This search covers 8 crystals of space group Cmmm that contain fluorine. The target shear modulus is 7 GPa, within 1 GPa. Candidates are calculated one after the other with PBEsol in the unnamed code.

Earlier calculations give the formation energy of each candidate. The table lists them.

| candidate | formation energy (eV/atom) |
|---|---|
| MgFeF4 | -2.6652 |
| InBiF4 | -2.0385 |
| KBiF4 | -2.5035 |
| Sc2InF9 | -3.4762 |
| MnCoF4 | -1.9078 |
| Sc2BiF9 | -3.3952 |
| YSc2F9 | -3.9992 |
| LuSc2F9 | -3.9767 |

Earlier results for crystals of space group Cmmm that contain fluorine show a trend. Those with a higher formation energy mostly have a lower shear modulus. This guides the choice of candidates. Start with KBiF4. The run gives 9 GPa. Too high. So the next candidate has a higher formation energy. This is InBiF4, at -2.0385 eV/atom. Result: 7 GPa. It meets the target of 7 GPa within the tolerance. The search stops after two runs.